# Progress on a search of crystals of four elements by band gap

Using HSE06@PBE in GPAW, we calculate the band gap of 11 crystals of four elements one at a time until we find one at 2.04 eV, within 0.10 eV. We did not relax the structures with the same method. They had been relaxed with PBEsol before these calculations.

The candidates and their known mean atomic mass are listed in the table.

<table>
<tr><th>candidate</th><th>structure</th><th>mean atomic mass (u)</th></tr>
<tr><td>Sn2Pb4Bi2O13</td><td>Imm2</td><td>81</td></tr>
<tr><td>GaInHgS4</td><td>P2</td><td>73</td></tr>
<tr><td>ZnBeHgTe3</td><td>P3m1</td><td>110</td></tr>
<tr><td>AlGa2In2P5</td><td>Cm</td><td>55</td></tr>
<tr><td>Lu2AlGaO6</td><td>C2/m</td><td>54</td></tr>
<tr><td>K3NaBr2O</td><td>I4mm</td><td>45</td></tr>
<tr><td>CaHf2SnO6</td><td>P4/mmm</td><td>61</td></tr>
<tr><td>RbLiMgF4</td><td>P4/mmm</td><td>28</td></tr>
<tr><td>Ba2SeSO6</td><td>Pm</td><td>48</td></tr>
<tr><td>Zr2HfGeO8</td><td>P2/m</td><td>47</td></tr>
<tr><td>Al3Ga3AsP5</td><td>P3m1</td><td>43</td></tr>
</table>

A useful guide comes from earlier results for crystals of four elements: where the mean atomic mass is higher, the band gap is mostly smaller. The first candidate is GaInHgS4, and its band gap comes out as 2.29 eV. Since the value is too high, we picked Sn2Pb4Bi2O13, which has a higher mean atomic mass of 81 u. The result is 1.98 eV. This crystal meets the target within the tolerance, so no further candidates were needed after two runs.